Among 12 crystals of two elements, which has a band gap of 2.6 eV? We accept a deviation of 0.1 eV. The band gap comes from PBEsol calculations in VASP 6.6.1, one candidate at a time. The structures were relaxed beforehand with r2SCAN. The mean atomic mass of every candidate is known in advance. It is listed below.

\begin{tabular}{lrr}
\hline
candidate & structure & mean atomic mass (u) \\
\hline
V3Ge & Pm-3n & 56.36 \\
RbF & rock salt & 52.23 \\
NiF2 & rutile & 32.23 \\
Ge3N4 & P6\_3/m & 39.13 \\
HfSe2 & P2\_1/c & 112.14 \\
Pt2Ge & P-62m & 154.26 \\
MnF2 & rutile & 30.98 \\
CaPb3 & Cu3Au type & 165.42 \\
TiO2 & P2\_1/c & 26.62 \\
Ta3Ge & Pm-3n & 153.87 \\
AgCl & P6\_3/mmc & 71.66 \\
P3N5 & Imm2 & 20.37 \\
\hline
\end{tabular}

In crystals of two elements, a higher mean atomic mass tends to come with a smaller band gap. Earlier results show this, and it steers the next pick.

The first calculation, for TiO2, gives a band gap of 2.2 eV.

This lies below the target. We move to a lower mean atomic mass and pick P3N5 (20.37 u). It gives 2.6 eV.

The target was 2.6 eV, and this crystal meets it. We stop after two runs.